Finding the biaxial strain in the (100) plane at which WSi2 (I4/mmm) has the desired density

The aim is to find the biaxial strain in the (100) plane at which the density of WSi2 (I4/mmm) comes to 9.82 g/cm³, within 0.02 g/cm³. Calculations with PBE in VASP are used for this. Only the settings -2.25, -1.5, -0.75 and 0 % are available for runs.

At −1.5 %, the first calculation yields 9.93 g/cm³.

It is known that stretching a crystal usually lowers its density. With the current value too high, this points to 0 % as the next setting, which gives 9.71 g/cm³.

From a straight line through the last two points, about −0.75 % is expected to meet the target. The nearest setting is −0.75 %, and it gives 9.82 g/cm³.

This is within the tolerance, and the search ends here.